Searching crystals of three elements for a target minimum direct gap

This memo tracks a search through 11 crystals of three elements for a minimum direct gap of 1.632 eV, within 0.100 eV. Each candidate is run separately with PW91 in ABINIT. The geometries were taken as relaxed with PBEsol, a different method from the one used for these results. The table gives the mean atomic mass of each candidate, which is known in advance.

```
candidate,structure,mean atomic mass (u)
Cd2PbTe3,Imm2,135.8
TiSiO4,F-43m,23.3
MgZnTe2,P-4m2,86.2
LiNbO3,C2/m,29.6
ZrHfSe4,P-4m2,97.6
Hf5GeN8,Pm,76.9
AlInO3,R3c,38.0
ZrHfO4,P-4m2,55.6
Li8PbO6,R-3,23.9
Al3InO6,R3,29.2
ZnSnO3,R3c,46.4
```

Earlier results for crystals of three elements show that a higher mean atomic mass mostly goes with a smaller minimum direct gap. We use that to guide the choice.

Starting with ZrHfO4, we get a minimum direct gap of 4.393 eV.

The result is above target, so a higher mean atomic mass is called for. Cd2PbTe3 has 135.8 u and comes out at 1.548 eV.

The search is done, since this crystal is the match. Total: two runs.